Goal: among 8 crystals of three elements, find one whose volume per atom is 13.07 Å³ within 0.50 Å³. Method: MN15 calculations in VASP, one candidate after another.

Below, the candidates are listed together with their mean atomic mass, which is known beforehand.

| candidate | mean atomic mass (u) |
|---|---|
| ZrSeO (P4/nmm) | 62 |
| ZrTeO (P4/nmm) | 78 |
| ZrSO (P4/nmm) | 46 |
| AgBiSe2 (R3m) | 119 |
| Al3As2P (I-4m2) | 44 |
| InAgSe2 (I-42d) | 95 |
| In3As2P (I-4m2) | 88 |
| Ga3As2P (I-4m2) | 65 |

The choice is guided by earlier results for crystals of three elements. In these, the crystals with a higher mean atomic mass mostly also have a larger volume per atom.

We start with ZrSeO, which gives 14.64 Å³.

This is too high, so the next candidate should have a lower mean atomic mass. We take ZrSO, whose mean atomic mass is 46 u. It gives 13.39 Å³.

This matches the target of 13.07 Å³ within the tolerance, so this crystal is the one we are looking for.